The task is to find a biaxial strain in the (0001) plane for MoTeSe (P6_3mc). At that biaxial strain in the (0001) plane, the in-plane stress should be −0.971 GPa, within 0.200 GPa. Calculations with PBE+D3(BJ) in GPAW answer this. The settings at which a calculation may be performed are restricted to -1, -0.5, +0.5 and +1 %.

Start at +1 %. The result is 1.804 GPa. So far the result was too high. It is known that more stretching needs more tensile stress. That pointed to +0.5 % as the next setting. The run gave 0.919 GPa. A linear estimate puts the target near −0.57 %. The nearest setting available is −0.5 %. There the result is −0.955 GPa. This is within the tolerance. The search ends here.